## Choosing the pressure at which GaInSb2 (R3m) attains a required mean nearest-neighbour distance

At which pressure does the mean nearest-neighbour distance of GaInSb2 (R3m) reach 2.58 Å, to within 0.01 Å? Calculations with PBEsol in VASP are used to find out. Calculations can be run only at the following settings: 0, 2, 4 and 8 GPa.

Starting at 0 GPa, we obtain 2.69 Å. The value so far is too high. Since pressure usually brings the atoms closer together, the next setting to try is 2 GPa, which gives 2.66 Å.

From the last two runs, a linear estimate places the target near 7.3 GPa. The run at 8 GPa, the nearest available, yields 2.58 Å. The value lies inside the tolerance, so the search finishes with three runs.